Among 12 crystals that contain lanthanum, we are looking for one with a formation energy of -0.9964 eV/atom, within 0.1000 eV/atom. We compute the formation energy for one crystal after another, using PBEsol in Quantum ESPRESSO 7.5. Earlier calculations give us the mean nearest-neighbour distance of every candidate, as listed here:

```
candidate,structure,mean nearest-neighbour distance (Å)
Li2La2Si3,Cmcm,2.688
LaMg2Ni9,R-3m,2.484
La2AlGaO6,R-3,2.016
La2Y2Si3,P-6m2,2.755
LaScInN3,Imm2,2.224
La2TiNiO6,Fm-3m,2.084
LaScO3,P2/m,2.178
LiLaCu2P2,P-3m1,2.489
La3Rh2,R-3,2.897
LaAlO3,Imma,2.012
La2ZnNiO6,R-3,2.000
La2TiCoO6,P4/mmm,2.050
```

We can use a trend from earlier results: among crystals that contain lanthanum, the mean nearest-neighbour distance and the formation energy mostly rise together. So when the formation energy should be higher, we pick a candidate whose mean nearest-neighbour distance is larger.

1. We begin with LaMg2Ni9. The calculation gives -0.2198 eV/atom.
2. Too high. LaScInN3, whose mean nearest-neighbour distance is 2.224 Å, is smaller in mean nearest-neighbour distance and gives -1.0209 eV/atom.

That settles it: this is the crystal we were looking for, found after two runs.